## Picking a crystal by its minimum direct gap: a look at crystals that contain nitrogen

Out of 14 crystals that contain nitrogen, which one comes to a minimum direct gap of 9.05 eV, within 0.20 eV? We check the candidates one after another with r2SCAN in Quantum ESPRESSO. For the geometry, an earlier relaxation with PBEsol was used.

Here is the known mean atomic mass for each candidate:

\begin{tabular}{lr}
\hline
candidate & mean atomic mass (u) \\
\hline
RbScH8N4 (P4/n) & 13.9 \\
ZnSiN2 (P3m1) & 30.4 \\
LiNO2 (Imm2) & 13.2 \\
LiMgN (Pnma) & 15.1 \\
KNO2 (Cm) & 21.3 \\
Y4N3F3 (C2) & 45.5 \\
Sc4N3F3 (C2) & 27.9 \\
YAlN2 (P3m1) & 36.0 \\
ScN (NiAs type) & 29.5 \\
Si2N2O (Cmc2\_1) & 20.0 \\
Hf2SN2 (P-3m1) & 83.4 \\
BN (wurtzite) & 12.4 \\
KN3 (P4/mmm) & 20.3 \\
Ba2ZnN2 (I4/mmm) & 73.6 \\
\hline
\end{tabular}

Previous results give us a rule of thumb for crystals that contain nitrogen. When their mean atomic mass is higher, their minimum direct gap is mostly smaller, and this guides the choice.

The first candidate is LiMgN, with a minimum direct gap of 2.88 eV. Since the value falls short, we look for a lower mean atomic mass and choose BN, with 12.4 u. Its result is 8.94 eV. This crystal fits the target of 9.05 eV, and the search ends here.